# Determination of the biaxial strain in the (100) plane at which Sr2HfNbO6 (I4/m) attains a prescribed density

At which biaxial strain in the (100) plane does the density of Sr2HfNbO6 (I4/m) come to 6.650 g/cm³, within 0.008 g/cm³? Calculations with PET-OMat-S, carried out in UPET, are used to answer this. The settings for which runs can be made are limited to -2.25, -1.5, -0.75 and 0 %. Values between or beyond these cannot be calculated.

A first run is made at 0 %. It gives 6.548 g/cm³. With the value too low, the choice of the next setting follows from physics: stretching a crystal usually lowers its density. The run at -1.5 % gives 6.655 g/cm³. This lies within the tolerance of the target value, and no further runs are needed. An interpolation between the runs places the exact value of 6.650 g/cm³ at about -1.430 %.